# Tuning the volume per atom of BaCd (CsCl type) through the share of Cd replaced by Zn

The aim of this part of the work was to locate the share of Cd replaced by Zn for which the volume per atom of BaCd (CsCl type) equals 35.2 Å³ within a tolerance of 0.2 Å³. The calculations were carried out with PBEsol in VASP 6.6.1. Since runs are possible only at 0, 33.3, 66.7 and 100 %, the answer is restricted to these values.

An initial calculation at 100 % yields 31.9 Å³. The opening run used an extreme setting and fell short of the target. This left settings on only one side to test, so 66.7 % was tried next and yielded 33.2 Å³. A straight line through the last two results reaches the target at about 15 %. The nearest available setting is 0 %, which gives 35.7 Å³. The results at 0 % and 66.7 % enclose the target, and a run at 33.3 %, between these two, gives 34.5 Å³. The target of 35.2 Å³ falls between the results obtained at 0 % and 33.3 %, which are neighbours among the available settings. Neither result is within the tolerance, however, and the search therefore found no setting. The closest is 0 %, which gave 35.7 Å³, while linear interpolation puts the crossing at about 14 %.